This search looks for the thickness of a film with (11-20) faces at which the band gap of Al2SbP (R3m) hits 2.15 eV to within 0.08 eV, using PBE0@PBE as implemented in GPAW. Before these calculations, all structures had been relaxed with PBE. Only 4.1, 8.3, 12.4 and 16.6 Å are available as settings for a run.

A first calculation at 12.4 Å yields 1.83 eV.

That is too low, and a single run does not tell us which way to go, so we make a second run at 8.3 Å. It gives 2.16 eV.

Target reached: 8.3 Å gives 2.16 eV, close enough to 2.15 eV.